### Screening crystals of three elements for a crystal with a given maximum zone-centre phonon frequency without LO shift

Which of 10 crystals of three elements has a maximum zone-centre phonon frequency without LO shift of 402 cm⁻¹, within 20 cm⁻¹? We answer this by calculating candidates one by one with PBEsol in the unnamed code.

We already know the mean atomic mass of every candidate, as the table below shows.

```
candidate	mean atomic mass (u)
Ni4Si3Ge (R3)	48.96
Ta3GaRu2 (P4/mmm)	135.79
MoGeC2 (P3m1)	48.15
Al6PN5 (P3m1)	21.91
TaRuGe (P4/nmm)	118.22
Ga2Cu3Ag (P3m1)	72.99
TaVGe (P4/nmm)	101.51
AlIn3N4 (Cm)	53.43
Hf2TiSi3 (P-3m1)	81.52
Sc3InC (Pm-3m)	52.34
```

Since earlier results for crystals of three elements show that a higher mean atomic mass mostly goes with a lower maximum zone-centre phonon frequency without LO shift, this trend serves as a guide in the search.

The first candidate is TaVGe, and its maximum zone-centre phonon frequency without LO shift comes out as 336 cm⁻¹. This is too low, so we turn to a crystal with a lower mean atomic mass: Hf2TiSi3, with 81.52 u. It gives 395 cm⁻¹. That settles the search: this crystal is the one that was looked for.